Searching point defects in crystals that contain indium for a target defect formation energy

The task is to find which of 11 point defects in crystals that contain indium has a defect formation energy of 10.75 eV, within 0.10 eV. We calculate the defect formation energy for one candidate at a time with PBE in the unnamed plane-wave code.

We start from the outward shift of the neighbours of each candidate, which earlier calculations provide. The table shows the values.

| candidate | crystal structure | defect | mean outward shift of neighbours (Å) |
|---|---|---|---|
| ScNbInC | P6_3mc | Nb vacancy, cell of 31 atoms | 0.10 |
| Ga5In3Sb8 | Pm | Sb vacancy (site 6 of 8), cell of 31 atoms | −0.05 |
| La4InGe4Sn | P4/m | La vacancy, cell of 29 atoms | 0.03 |
| YSc4InN6 | C2 | In-on-Sc antisite (site 1 of 4), cell of 36 atoms | 0.06 |
| Zn2InAgSe4 | Cm | In vacancy, cell of 31 atoms | −0.28 |
| InSbTe3 | P-1 | Sb-on-In antisite, cell of 30 atoms | −0.05 |
| In8TeSeS6 | Cm | In vacancy (site 3 of 6), cell of 31 atoms | 0.22 |
| In2SeS | – | Se vacancy, sheet, cell of 35 atoms | −0.28 |
| AlInO3 | R3m | Al vacancy, cell of 34 atoms | 0.29 |
| Ga3InSb2As2 | P3m1 | Ga vacancy (site 2 of 3), +1.6% biaxial strain in the (0001) plane, cell of 31 atoms | −0.26 |
| Ga5InN6 | P3m1 | N vacancy (site 5 of 6), cell of 47 atoms | −0.03 |

Within point defects in crystals that contain indium, earlier results link the two properties. Crystals with a larger outward shift of the neighbours mostly have a higher defect formation energy, and we pick the next candidate with this in mind.

1. We start with the In vacancy in In8TeSeS6, which gives 3.11 eV.
2. Too low. We pick the Al vacancy in AlInO3, whose outward shift of the neighbours is larger at 0.29 Å, and obtain 10.75 eV.

That matches the target within the tolerance, and the search ends with this crystal.